Crystals of space group P4/mmm screened for a target bulk modulus

This entry records the search for a crystal, among 13 crystals of space group P4/mmm, with a bulk modulus of 66.92 GPa, within 7.00 GPa. The bulk modulus is calculated with PBEsol in VASP, one candidate at a time. Earlier calculations provide the volume per atom for every candidate, as given in the following table.

```
candidate  volume per atom (Å³)
Cs3I2Br                    43.4
MgCu3O4                     9.2
Y2SeS                      21.7
Ca2MgAsN                   18.9
Zr2PC                      15.5
Rb2Hf2O5                   16.1
Ba2CaPbO                   29.2
VWSi4                      13.0
LuBi2BrO4                  16.7
CsMg4As2P                  25.7
HfTiH4                      7.7
Sn2SbAs                    25.9
TiNbRu6                    14.0
```

Previous results for crystals of space group P4/mmm suggest that the bulk modulus is mostly lower when the volume per atom is larger, and the candidates are chosen accordingly.

1. The initial calculation, for VWSi4, returns 208.67 GPa.
2. That is too high, so the next candidate has a larger volume per atom: Sn2SbAs, at 25.9 Å³. It gives 65.42 GPa.

The result is within the tolerance, and the search ends with this crystal.